# Finding the strain along [110] under uniaxial stress that gives FeAl2O4 (spinel) a wanted transverse strain

Using MACE-MPA-0 in MACE, the transverse strain of FeAl2O4 (spinel) is calculated at several values of the strain along [110] under uniaxial stress until it comes to 0.33 %, within 0.07 %. The calculations are limited to -2, -1, +1 and +2 %, and no other settings are possible.

We start at +2 % and obtain -0.65 %.
Current value: too low. Because a crystal that is stretched in one direction usually shrinks across it, the search moves toward +1 %. Result: -0.33 %.
A straight line through the last two runs reaches the target at about -1.1 %. The nearest available setting is -1 %, which gives 0.33 %.
The result falls within the tolerance. No further runs are needed.